## Screening crystals that contain oxygen for a target band gap

This search covers 12 crystals that contain oxygen. The target band gap is 5.005 eV, with a tolerance of 0.300 eV. One candidate at a time is calculated with G0W0@PBEsol, using VASP 6.6.1. All structures had already been relaxed with r2SCAN. This is a different method from the one used for the values.

For every candidate, the mean atomic mass is known beforehand. The following table gives it.

```
candidate                  mean atomic mass (u)
Li4ZrTiO6 (C2)                             21.9
WO3 (P4/nmm)                               58.0
Ti2AlCuO6 (R3)                             28.2
CO2 (P3_121)                               14.7
HfTeH2O6 (R-3)                             40.4
Y3GaCu4O8 (C2/m)                           44.9
MgZn3O4 (P3m1)                             35.6
BAsO4 (I-4)                                25.0
YNbO4 (Cmmm)                               41.0
ScAlO3 (cubic perovskite)                  24.0
Rb2IBrO6 (R3m)                             47.4
CO2 (P6_222)                               14.7
```

Earlier results for crystals that contain oxygen help here. In them, mean atomic mass and band gap mostly move in opposite directions. The choice of candidate follows from this. The search begins with CO2 (P3_121), which gives 9.081 eV. The value is too high. We therefore choose a crystal with a higher mean atomic mass. That crystal is MgZn3O4, with 35.6 u. It gives 2.543 eV. A straight line through the last two results puts the target at a mean atomic mass of about 27.7 u. Among the remaining candidates, Ti2AlCuO6 comes nearest, at 28.2 u. It gives 1.959 eV. The result for Ti2AlCuO6 is further from the target than before. This runs against the rule of thumb. Other factors besides the mean atomic mass play a part. The search continues. Since the result is too low, the next candidate has a lower mean atomic mass. It is Li4ZrTiO6, whose mean atomic mass is 21.9 u. The calculation gives 4.961 eV. This is within the tolerance of the target. This crystal is the one we were looking for.